Among 10 crystals of space group P4_2/mnm, we look for one with a band gap of 6.092 eV, to within 0.200 eV. Each candidate is calculated in turn, with SCAN in VASP. The structures used here had already been relaxed with PBEsol.

We start from the known mean atomic mass of each candidate:

| candidate | mean atomic mass (u) |
|---|---|
| MgTa2O6 | 54 |
| HfO2 | 70 |
| SiO2 | 20 |
| LuPt4P2 | 145 |
| LuPd4P2 | 95 |
| MnO2 | 29 |
| TiO2 | 27 |
| LuCo4P2 | 68 |
| LuNi4P2 | 67 |
| NbO2 | 42 |

Earlier results give a guide for crystals of space group P4_2/mnm: when the mean atomic mass is higher, the band gap is mostly smaller. Our first calculation, for LuPt4P2, gives 0.000 eV. That is too low, so next we take a crystal with a lower mean atomic mass: NbO2, whose mean atomic mass is 42 u. It gives 0.000 eV. Since the result is below the target, we pick SiO2, with a lower mean atomic mass of 20 u. Result: 6.231 eV. That matches 6.092 eV within the tolerance, so this crystal is our answer.